### Screening crystals of space group R-3m by shear modulus

We search 14 crystals of space group R-3m for a shear modulus of 119.54 GPa. The tolerance is 5.00 GPa. Candidates are calculated one at a time with PET-MAD-S 1.6 in UPET.

Previous calculations already give one property for each candidate. That property is the mean nearest-neighbour distance. The table shows it.

```
candidate,mean nearest-neighbour distance (Å)
Sb,2.915
MgPd,2.693
Ta3NbC4,2.229
Ti4NbN5,2.123
Y2ScInN4,2.349
HfNb4C2N3,2.207
InSb,3.039
TaSiC2,2.099
ZnSiN2,1.984
MgPb3S4,2.867
ScHfN2,2.250
Zr2Nb3N5,2.234
Pb2NCl,2.733
Nb5CN4,2.198
```

Earlier results for crystals of space group R-3m show a trend. Those with a larger mean nearest-neighbour distance mostly have a lower shear modulus. We use this to guide the choice.

1. The first candidate is Nb5CN4. Its shear modulus comes out as 89.26 GPa.
2. The result is too low. ZnSiN2 has a smaller mean nearest-neighbour distance, namely 1.984 Å. It comes out at 116.23 GPa.

This is the crystal we wanted. No further candidates are needed.